# Determination of the pressure that sets the mean nearest-neighbour distance of CuPt (R-3m)

This search looks for the pressure that gives CuPt (R-3m) a mean nearest-neighbour distance of 2.653 Å, allowing 0.001 Å. All runs are done in LAMMPS with MEAM. The available settings are restricted to 0, 1.5, 3 and 6 GPa.

A first calculation at 1.5 GPa gives 2.665 Å. 3 GPa is chosen next because the value so far is too high and pressure usually brings the atoms closer together. It gives 2.661 Å. By a linear estimate through the last two points, the target lies at about 6.0 GPa. The next run uses 6 GPa and yields 2.653 Å. The result matches 2.653 Å within the tolerance. The search ends here.

The table that follows summarizes every run, in the order in which it was made.

\begin{tabular}{lr}
\hline
pressure (GPa) & mean nearest-neighbour distance (Å) \\
\hline
1.5 & 2.665 \\
3 & 2.661 \\
6 & 2.653 \\
\hline
\end{tabular}